### Candidates among elemental crystals for a set elastic constant C12

Among 9 elemental crystals, we look for one with an elastic constant C12 of 118.3 GPa ± 6.0 GPa. Candidates are calculated one by one with r2SCAN in GPAW.

Known mean nearest-neighbour distances from earlier calculations, one per candidate:

| candidate | structure | mean nearest-neighbour distance (Å) |
|---|---|---|
| Te | P3_221 | 2.8255 |
| Tl | bcc | 3.3798 |
| Si | P6_3/mmc | 2.3548 |
| Li | fcc | 3.1018 |
| Sn | diamond | 2.8374 |
| Mo | bcc | 2.7317 |
| Si | diamond | 2.3596 |
| C | I4/mmm | 1.5166 |
| C | diamond | 1.5402 |

Earlier results for elemental crystals show that those with a larger mean nearest-neighbour distance mostly have a lower elastic constant C12. This guides the choice. We begin with Si (P6_3/mmc). Its elastic constant C12 comes out as 52.6 GPa. The last result is below the target, so C (diamond) follows, whose mean nearest-neighbour distance of 1.5402 Å is smaller. It yields 122.4 GPa. The result meets the target, so this crystal ends the search.